# The strain along [111] under uniaxial stress at which TiC (rock salt) attains a prescribed phonon-limited resistivity at 300 K

This section determines, by calculation with PBEsol in the unnamed code, the strain along [111] under uniaxial stress that gives TiC (rock salt) a phonon-limited resistivity at 300 K of 11.59 μΩ cm to within 0.04 μΩ cm. At settings other than -1.5, -1, -0.5 and 0 %, no runs could be done.

At 0 %, the first calculation yields 12.44 μΩ cm. The first run was made at one end of the available range of settings, and its value was too high. Only settings on one side therefore remain, and the next run, at -1 %, gives 11.94 μΩ cm.

A straight line through the last two runs reaches the target at about -1.70 %. The nearest available setting is -1.5 %, which gives 11.57 μΩ cm. The deviation from the target is now within the tolerance, and the search is concluded.